The aim was to find, among 15 crystals that contain arsenic, a crystal with a Young's modulus of 150.24 GPa within 5.00 GPa. Calculations used MACE-MPA-0 in MACE 0.3.16, one candidate after another. We list below the formation energy of each candidate. The values come from earlier calculations.

| candidate | structure | formation energy (eV/atom) |
|---|---|---|
| LaYRu4As4 | C2/m | -0.7396 |
| Ga6Sb2AsP3 | Pm | -0.2886 |
| Al2In4B2SbAs7 | Amm2 | -0.0515 |
| AlGa2In2SbAs4 | Cm | -0.2733 |
| Ge3Sn3As8 | R-3m | 0.1425 |
| NbAs2 | C2/m | -0.5472 |
| B8Sb4As3P | I-4m2 | 0.2071 |
| CeAsO | P4/nmm | -2.1858 |
| In7As6P | R3m | -0.2417 |
| RbMg4As2P | P4/mmm | -0.6218 |
| Al4As3P | Pmm2 | -0.5195 |
| BeCdSn2As4 | I-42m | -0.1421 |
| Mg6Sb3As | R-3m | -0.3157 |
| Ni6AsP2 | P-6 | -0.4208 |
| ZrHfAs4 | Pmn2_1 | -0.7847 |

For crystals that contain arsenic, earlier results show that the Young's modulus is mostly lower where the formation energy is higher. The search made use of this.

The first calculation, for Al2In4B2SbAs7, gives 59.78 GPa.

To raise the result, we chose LaYRu4As4, whose formation energy is lower (-0.7396 eV/atom). This gives 145.35 GPa.

Its value matches 150.24 GPa within the tolerance, so this crystal is the one we looked for.